Calculations with PET-MAD-S 1.6 in UPET 0.3.1 are run on one candidate at a time to find which of 10 crystals of space group P4/mbm has a volume per atom of 10.09 Å³, within 0.50 Å³.

Known values of mean atomic mass for all candidates are as follows.

| candidate | mean atomic mass (u) |
|---|---|
| YB2C2 | 26.91 |
| Ga5W2 | 102.33 |
| Hf2Ni2Sn | 118.62 |
| La2InNi2 | 102.01 |
| CsAsTe2 | 115.76 |
| K3SiH7 | 13.86 |
| Rb3SiH7 | 26.50 |
| SrSnO3 | 50.87 |
| Mo3B2 | 61.89 |
| Na3SiH7 | 9.46 |

Earlier results suggest that, within crystals of space group P4/mbm, the volume per atom is mostly larger where the mean atomic mass is higher. This informs the next choice.

First comes Ga5W2. Its volume per atom is 15.88 Å³.

Above target. Next is Mo3B2, whose mean atomic mass is lower, at 61.89 u. It returns 11.43 Å³.

The straight line through the two latest results meets the target at a mean atomic mass near 49.71 u. The next candidate, SrSnO3 (50.87 u), returns 13.28 Å³.

The result for SrSnO3 moved away from the target, against the rule of thumb, so the mean atomic mass is not all that counts. The search continues. As the value is above the target, YB2C2 is chosen next for its lower mean atomic mass of 26.91 u. It yields 10.39 Å³.

The result is close enough to the target, and the search among crystals stops here.